The aim is to find, by calculation with LDA in SIESTA, the shear strain between [001] and [010] for which the minimum direct gap of Zn2SeS (Cm) equals 1.69 eV within 0.01 eV. Calculations are available at 0, +1.8, +3.6 and +5.4 % and at no other settings.

The first run, at 0 %, gives 1.79 eV. Too high a value from the first run, made at the end of the available range, leaves only one direction open. The next run therefore uses +1.8 % and gives 1.77 eV.

Since the value moved towards the target without getting there, +3.6 %, further in the same direction, is tried next and gives 1.73 eV. The linear estimate from the last two runs is about +5.4 %, and the nearest available setting, +5.4 %, yields 1.69 eV. With this result inside the tolerance, the search stops here, having taken four runs.